Goal: find the biaxial strain in the (0001) plane that brings the volume per atom of HfSnO3 (R-3) to 16.956 Å³ within 0.050 Å³, using r2SCAN+rVV10 calculations in VASP. The settings open to me are -3, -1.5, 0, +1.5 and +3 %. Nothing in between can be run.

Starting point: +3 %, with a result of 17.286 Å³.

The value so far is too high. Since stretching a crystal usually gives it more volume, I moved to +1.5 %, which gave 17.088 Å³.

A linear estimate from the last two points puts the target near +0.5 %. I ran the closest setting, 0 %, and got 16.858 Å³.

I have to report that none of the settings fits. 0 % and +1.5 % are neighbours and bracket 16.956 Å³, but both are outside tolerance. Of the two, 0 % is closer at 16.858 Å³. A linear estimate between them gives about +0.6 %.